### Exercise: setting the density of CoNiCu2 (P3m1) by changing the biaxial strain in the (0001) plane

Using PET-OMat-S in UPET, we search for the biaxial strain in the (0001) plane at which the density of CoNiCu2 (P3m1) equals 9.4 g/cm³ within 0.1 g/cm³. The settings you can choose from are -3, -2, -1 and 0 %, and nothing in between can be run.

Our first run is at 0 %. The result is 9.0 g/cm³.

We move to -1 %, since the value so far is too low and stretching a crystal usually lowers its density. This run gives 9.1 g/cm³.

That moved toward the target, but not far enough. The next run is further on, at -2 %, and gives 9.2 g/cm³.

The last step went the right way but not far enough, so we go on to -3 %. It gives 9.4 g/cm³.

We are within the tolerance now, so the search stops here after four runs.

For reference, the following table collects every run from this section in the order they were done.

```
strain (%),density (g/cm³)
0,9.0
-1,9.1
-2,9.2
-3,9.4
```